The aim is to find the strain along [0001] under uniaxial stress at which Al4C3 (R-3m) has a density of 2.978 g/cm³ within 0.004 g/cm³, using PBE calculations in VASP 6.6.1. Runs are available only at -2, -1, 0, +1 and +2 %.

The first run, at +1 %, gives 2.909 g/cm³. Because stretching a crystal usually lowers its density, a value that is too low calls for a move toward -1 %. That run gives 2.953 g/cm³. A straight line through the last two runs reaches the target at about -2.1 %. The nearest available setting, -2 %, gives 2.975 g/cm³. The run at -2 % gives 2.975 g/cm³, which meets the target. In total, three runs were needed.